**What biaxial strain in the (001) plane gives ZnHg2Te3 (C2) the wanted density**

Target for ZnHg2Te3 (C2): a density of 7.240 g/cm³, within 0.010 g/cm³. I vary the biaxial strain in the (001) plane and calculate each setting with PBE in Quantum ESPRESSO. Runs are possible at -1, 0, +1 and +2 % only, so I have to work with those points.

First run at 0 %: 7.441 g/cm³. The value so far is too high. Since stretching a crystal usually lowers its density, I moved to +2 %, which gives 7.244 g/cm³. The result matches the target of 7.240 g/cm³ closely enough, so I end the search.